# The share of P replaced by As that gives MnCoP (P-62m) a chosen lattice parameter c

The lattice parameter c of MnCoP (P-62m) should come to 3.585 Å, within 0.010 Å. The share of P replaced by As that achieves this is sought with MACE-MPA-0 in MACE. The available settings are 0, 33.3, 66.7 and 100 %, and nothing in between can be run.

At 33.3 %, the first result is 3.557 Å.

Below target. A second run at 66.7 % is needed to see the direction, and it gives 3.606 Å.

The search ends without a match. Between the neighbouring settings 33.3 % and 66.7 % the target of 3.585 Å is crossed, yet both results miss the tolerance. 66.7 % comes closest, at 3.606 Å. Linear interpolation puts the target near 52 %.